# Selection from crystals of space group Imma by longitudinal speed of sound

Among 8 crystals of space group Imma, a crystal with a longitudinal speed of sound of 6.68 km/s, within 0.08 km/s, is sought. Each candidate is calculated in turn with r2SCAN using VASP 6.6.1.

The table lists the volume per atom of the candidates, as obtained in earlier calculations.

```json
[
  {"candidate": "Cd2SnO4", "volume per atom (Å³)": 14.14},
  {"candidate": "Sr3SiS", "volume per atom (Å³)": 34.29},
  {"candidate": "SnSO", "volume per atom (Å³)": 18.58},
  {"candidate": "BaPbO3", "volume per atom (Å³)": 15.85},
  {"candidate": "Ca3SiS", "volume per atom (Å³)": 28.49},
  {"candidate": "MgAlGaO4", "volume per atom (Å³)": 9.91},
  {"candidate": "Ca3SiSe", "volume per atom (Å³)": 31.08},
  {"candidate": "SrPbO3", "volume per atom (Å³)": 14.92}
]
```

The choice of candidates follows a trend seen in earlier results for crystals of space group Imma, where a larger volume per atom mostly goes with a lower longitudinal speed of sound. First, Sr3SiS is calculated. Its longitudinal speed of sound is 4.14 km/s. This is below the target, so the next candidate has a smaller volume per atom: SnSO, with a volume per atom of 18.58 Å³. It gives 4.99 km/s. The value lies below the target, so MgAlGaO4, whose volume per atom is smaller at 9.91 Å³, is calculated next. It gives 8.55 km/s. The linear estimate from the last two results is a volume per atom of about 14.46 Å³. Cd2SnO4, with 14.14 Å³, is the nearest remaining candidate. Its result is 5.29 km/s. Outcome of the screening: no match. Expected range of volume per atom, from the results and the search rule: 9.91 Å³ to 14.14 Å³. Untried candidates in that range: none. Closest computed value: 5.29 km/s, for Cd2SnO4.